Finding the share of Ga replaced by Al at which Ga3In2As5 (C2) reaches a target formation energy

Using GPAW with PBEsol, we search for the share of Ga replaced by Al that gives Ga3In2As5 (C2) a formation energy of −0.262 eV/atom, accepting any result within 0.004 eV/atom of this value. The setup permits computations at 0, 33.3, 66.7 and 100 %, and no further settings are included in the series.

The search opens with a run at 33.3 %, which gives −0.286 eV/atom. The first value is below the target, and to learn which direction to take, we perform a second run at 100 %, where the result is −0.340 eV/atom. A straight line through the last two runs reaches the target at about 4 %. The nearest available setting is 0 %, and there the calculation gives −0.261 eV/atom. The target of −0.262 eV/atom is thus met within the tolerance, which concludes the search.

The runs described above are listed in the table below in the order in which they were carried out.

| share replaced (%) | formation energy (eV/atom) |
|---|---|
| 33.3 | −0.286 |
| 100 | −0.340 |
| 0 | −0.261 |